Adjusting the biaxial strain in the (0001) plane until WSnSeS3 (P3m1) has the required density

I looked for the biaxial strain in the (0001) plane at which the density of WSnSeS3 (P3m1) hits 6.69 g/cm³ (tolerance 0.02 g/cm³), using PBE+D3(BJ) in GPAW. Runs are only available at -1, 0, +1 and +2 %.

First run at +2 %, result 6.37 g/cm³.

Since stretching a crystal usually lowers its density and the value so far is too low, 0 % is the next setting to try. It gives 6.58 g/cm³.

Drawing a straight line through the last two results gives about -1.0 %. At -1 %, the closest setting, the result is 6.69 g/cm³.

That is close enough, so the search stops after three runs.